The task was to determine at which strain along [001] under uniaxial stress HfNb2N3 (I4/mmm) has a volume per atom of 10.877 Å³ to within 0.020 Å³. I answered it with PBEsol runs in VASP. My runs are restricted to a fixed set of settings, namely -2, -1, 0, +1 and +2 %.

I started at 0 % and obtained 10.831 Å³. The last value was too low. Because stretching a crystal usually gives it more volume, I chose +1 % for the next run, and it gave 10.909 Å³. This search stops without a setting that meets the tolerance. The target of 10.877 Å³ falls between the results of the adjacent settings 0 % and +1 %, and neither is close enough. The best available is +1 %, which gave 10.909 Å³. A linear estimate between them places the target at about +0.6 %.